### Finding the shear strain between [110] and [001] that gives Sn (I4_1/amd) the Fermi velocity I want

To find the shear strain between [110] and [001] at which Sn (I4_1/amd) has a Fermi velocity of 12.287 ×10⁵ m/s (within 0.020 ×10⁵ m/s), I ran a series of LDA calculations with Elk. The crystal structures were relaxed beforehand with r2SCAN. The choice is restricted to 0, +2.25, +4.5 and +6.75 %, since those are the only settings at which runs can be made.

Starting at 0 %, the calculation yields 12.453 ×10⁵ m/s. The first run used the setting at the very end of the range, and its result was too high, so the search continued with the settings on the only side left, beginning with +4.5 %. It gave 12.291 ×10⁵ m/s. That meets the target within the tolerance, so we can stop here.